## Finding the thickness of a film with (10-10) faces at which TiSiC2 (P6_3mc) reaches a target ionisation energy

The goal is an ionisation energy of 5.014 eV for TiSiC2 (P6_3mc), within 0.020 eV, by adjusting the thickness of a film with (10-10) faces. The runs below were done with PBEsol in VASP 6.6.1. Only the following settings can be run: 5.6, 8.4, 11.2 and 14 Å.

The first calculation is at 5.6 Å and yields 5.256 eV.

At an end of the range, the first value was too high. There is nothing further out to try, so the search steps inward to 8.4 Å, where the value is 5.017 eV. That falls within the tolerance around the target, which ends the search.